# Step by step: choosing the biaxial strain in the (0001) plane for a wanted strain normal to the plane in GaInN2 (P3m1)

Our goal was a strain normal to the plane of -0.5 %, within 0.1 %, for GaInN2 (P3m1). The question was which biaxial strain in the (0001) plane gave this, and we found out by calculation with LDA in VASP. We restricted ourselves to -1.5, -0.75, +0.75 and +1.5 %, because no calculations could be carried out at any other setting.

Our first run was at -0.75 %. It gave 0.5 %. We were too high at this stage. Since a crystal that is stretched in a plane usually gets thinner across it, we moved to +1.5 %, on the side that should correct this. That run gave -0.9 %. We drew a straight line through the last two results. It crossed the target at about +0.86 %, so we ran the nearest available setting, +0.75 %, and got -0.5 %. This was within the tolerance, so the search stopped here.